## Finding the pressure that gives Tl3SbCl6 (Fm-3m) a chosen density

We want the pressure that brings the density of Tl3SbCl6 (Fm-3m) to 5.24 g/cm³, to within 0.05 g/cm³. Calculations with PBE in CP2K are used to find it. The workflow can run calculations only at 0, 1.5, 3 and 6 GPa.

A first run at 0 GPa yields 4.30 g/cm³. The next run uses 1.5 GPa. It was chosen because the value so far is too low and because pressure raises the density. The result is 4.62 g/cm³.

Drawing a straight line through the last two results, we expect the target near 4.4 GPa. We run the closest available setting, 3 GPa, and get 4.87 g/cm³. A linear estimate based on the last two runs points to about 5.2 GPa. At 6 GPa, the closest setting available, we obtain 5.27 g/cm³. That is close enough to 5.24 g/cm³ to fall within the tolerance, and the search stops after four runs.